This section reports on a search among 11 films with (100) faces for one with an electron affinity of 2.19 eV, with a tolerance of 0.09 eV. Each candidate is calculated in turn with PBE in GPAW. Earlier calculations provide the band gap for every candidate, as set out in the following table.

```
candidate        crystal structure                   film  band gap (eV)
GeTe(100)                     Pnma                 18.0 Å          0.636
As2Te3(100)                   C2/m                 20.9 Å          0.507
Cs2C2SN2O(100)                   –  8 Å, O at the surface          4.121
ZnHg2Te3(100)                 Imm2                  9.1 Å          0.891
AlGaS3(100)                   C2/m                 15.1 Å          1.592
Al3As2N(100)                 I-4m2                  9.4 Å          0.444
Ga3Sb2P(100)                 I-4m2                  4.2 Å          0.660
MgGeN2(100)                 Pna2_1                  8.3 Å          1.268
CaMgH4(100)                 P2_1/m                 17.3 Å          2.521
ZrO2(100)                 P4_2/nmc                  9.0 Å          2.878
MgHg2Te2Se(100)              I-4m2                  6.9 Å          0.877
```

Earlier results for films with (100) faces show that those with a larger band gap mostly have a smaller electron affinity, and this guides the choice of candidates. The first candidate is MgGeN2(100), whose electron affinity comes out as 3.57 eV. The last result is too high, so a crystal with a larger band gap was taken next: ZrO2(100), with a band gap of 2.878 eV. It gave 2.19 eV. This identifies the crystal sought, and no further candidates need to be examined.